Finding the pressure that gives Nb5C2N3 (R-3m) a wanted lattice parameter c

The task: find the pressure at which Nb5C2N3 (R-3m) has a lattice parameter c of 38.90 Å, to within 0.02 Å. Each run is a SevenNet-l3i5 calculation in SevenNet 0.13.0. Keep in mind that runs can be done at 0, 2, 4 and 8 GPa and nowhere in between.

The search begins at 0 GPa, which gives 39.08 Å.

The value is too high. Since pressure usually shortens the lattice parameters, the next setting to try is 4 GPa, which gives 38.90 Å.

That is close enough to 38.90 Å, so we stop.